The aim is a maximum zone-centre phonon frequency without LO shift of 184.82 cm⁻¹, within 20.00 cm⁻¹, among 11 crystals of space group Pmm2 that contain tin. Each candidate gets its own PET-MAD-S 1.6 calculation in UPET.

Candidates and their known mean atomic mass:

| candidate | mean atomic mass (u) |
|---|---|
| CuAg2Sn | 99.5 |
| GaAg6Sn | 104.5 |
| LaPt2GeSn | 144.1 |
| GaCu6Sn | 71.2 |
| Ag3Pd3Sn2 | 110.0 |
| CdAg5Sn2 | 111.1 |
| CuAg5Sn2 | 105.0 |
| TaVSnC | 90.7 |
| SiGe2Sn | 73.0 |
| GeSn2Pb | 129.3 |
| TaSiSnC | 84.9 |

For crystals of space group Pmm2 that contain tin, past results show a higher mean atomic mass usually together with a lower maximum zone-centre phonon frequency without LO shift. Candidates are picked accordingly.

A first calculation on GaAg6Sn returns 158.03 cm⁻¹.

With the value too low, CuAg2Sn comes next for its lower mean atomic mass of 99.5 u, and it gives 174.42 cm⁻¹.

This is the crystal we were looking for, so the search stops here.